## A search over cadmium-doped crystals that contain oxygen for a chosen change in volume per atom

We search 11 cadmium-doped crystals that contain oxygen for a change in volume per atom of -1.438 %, allowing a deviation of 0.100 %. The calculations, one candidate at a time, use PBEsol in VASP 6.6.1.

The following table shows the distance to the site's neighbours for each candidate, as obtained in earlier calculations.

| candidate | crystal structure | defect | mean distance to neighbours (Å) |
|---|---|---|---|
| MgZnSiO4 | I2_12_12_1 | Cd-doped, cell of 28 atoms | 2.17 |
| Ba2CuClO2 | R-3m | Cd-doped, cell of 24 atoms | 2.12 |
| Al4Bi2O9 | Pbam | Cd-doped, cell of 30 atoms | 2.25 |
| GdBi2IO4 | P4/mmm | Cd-doped, cell of 32 atoms | 2.43 |
| YAlO3 | Imma | Cd-doped, cell of 40 atoms | 2.34 |
| GaNO4 | I-4 | Cd-doped, cell of 24 atoms | 2.16 |
| CaSeO4 | I4_1/a | Cd-doped, cell of 24 atoms | 2.44 |
| AlCuO2 | P6_3/mmc | Cd-doped, cell of 32 atoms | 2.11 |
| KNbO3 | R3m | Cd-doped, cell of 35 atoms | 2.79 |
| AlIn3O6 | R3 | Cd-doped, cell of 40 atoms | 2.29 |
| NaScO2 | R-3m | Cd-doped, +4.5% biaxial strain in the (0001) plane, cell of 28 atoms | 2.56 |

Since earlier results for cadmium-doped crystals that contain oxygen show that those with a larger distance to the site's neighbours mostly have a smaller change in volume per atom, we let the distance to the site's neighbours guide our choice. We start with Cd-doped YAlO3, whose change in volume per atom comes out as 0.113 %. Because the value is above the target, we look for a larger distance to the site's neighbours and take Cd-doped CaSeO4 (2.44 Å). Its result is -0.790 %. A straight line through the last two results puts the target at a distance to the site's neighbours of about 2.51 Å. Of the candidates left, Cd-doped NaScO2 is closest, at 2.56 Å. It gives 1.675 %. Contrary to the rule of thumb, Cd-doped NaScO2 takes us further from the target. Clearly the distance to the site's neighbours does not decide everything, and the search goes on. Because the value is above the target, we look for a larger distance to the site's neighbours and take Cd-doped KNbO3 (2.79 Å). Its result is -1.376 %. This crystal is therefore the one we were looking for, and the search ends here.